**A crystal of specified work function from films with (100) faces that contain tin**

The 10 films with (100) faces that contain tin are searched for a work function of 4.30 eV, within 0.01 eV, by calculating one candidate at a time with PBE in GPAW 26.7.0.

Earlier calculations provide the mean nearest-neighbour distance of every candidate, listed below.

```
candidate         crystal structure                    film  mean nearest-neighbour distance (Å)
MnGeSn(100)                  P4/nmm                   4.3 Å                                 2.65
SiSn(100)                     I-4m2                   8.0 Å                                 2.75
Ti2SiSn(100)                 Pmn2_1                   5.7 Å                                 2.65
Cu2AuSn(100)                   Ama2                   6.7 Å                                 2.67
MgCu2SnSe4(100)                C2/m                  19.0 Å                                 2.56
Cu3Sn(100)                     Pmmn                   4.3 Å                                 2.63
Cu2AgSn(100)                 P2_1/m                  10.0 Å                                 2.65
ZrSnTe(100)                  P4/nmm                  10.3 Å                                 2.96
W5Si5Ge3Sn2(100)                  –  8 Å, Sn at the surface                                 2.61
Ge2Sn3(100)                  P4/mbm                   8.0 Å                                 2.84
```

Among films with (100) faces that contain tin, those with a larger mean nearest-neighbour distance have mostly had a smaller work function in earlier results, and the choice of candidates follows this.

The search starts with MgCu2SnSe4(100), whose work function comes out as 5.37 eV. To bring the value down, ZrSnTe(100) with a larger mean nearest-neighbour distance (2.96 Å) is calculated next: 4.31 eV. The result is within the tolerance, and this crystal is the one sought.